The search looks among 11 crystals that contain aluminium for one with a volume per atom of 22.5 Å³, within 0.5 Å³. Each candidate is calculated in turn with PET-MAD-S 1.6+D3(BJ) in UPET.

The mean atomic mass of each candidate is already known. It is listed below.

| candidate | structure | mean atomic mass (u) |
|---|---|---|
| AlIn4P5 | R3m | 64.11 |
| AlBPN | R3m | 20.69 |
| AlCuTe2 | P3m1 | 86.43 |
| AlB7As8 | Imm2 | 43.88 |
| Sr2TaAlO6 | Fm-3m | 47.92 |
| Al3GaAs3P | R3m | 50.80 |
| Al2AsP | P-4m2 | 39.96 |
| Al3Ga2InAs6 | Pm | 65.40 |
| Al5GaAs6 | P3m1 | 54.51 |
| Al2In2SbP3 | Amm2 | 62.29 |
| Al2Se2BrCl | Pmm2 | 54.54 |

The search was guided by earlier results for crystals that contain aluminium. In these, the volume per atom is mostly larger where the mean atomic mass is higher. The first candidate is AlCuTe2. Its volume per atom is 27.1 Å³. The result is too high. The next crystal, AlIn4P5, has a lower mean atomic mass of 64.11 u. It yields 24.3 Å³. From the last two results, a linear estimate gives a mean atomic mass of about 49.76 u. The next candidate is Al3GaAs3P, with 50.80 u. It gives 21.9 Å³. By a linear estimate, the target lies at a mean atomic mass of about 54.13 u. The nearest candidate left is Al5GaAs6 (54.51 u). It gives 22.6 Å³. This crystal is therefore the one sought.